This study searches for the pressure that brings the volume per atom of ScAl2Ga3N6 (P3m1) to 11.582 Å³, to within 0.020 Å³, using PBE calculations in Quantum ESPRESSO 7.5. Only the settings 0, 2, 4 and 8 GPa were available for the runs.

A first calculation at 8 GPa returns 11.343 Å³.

At this point the result is too low. It is known that pressure lowers the volume per atom. This points the search toward 4 GPa, where the value is 11.579 Å³.

Since this falls within the tolerance, the search is finished.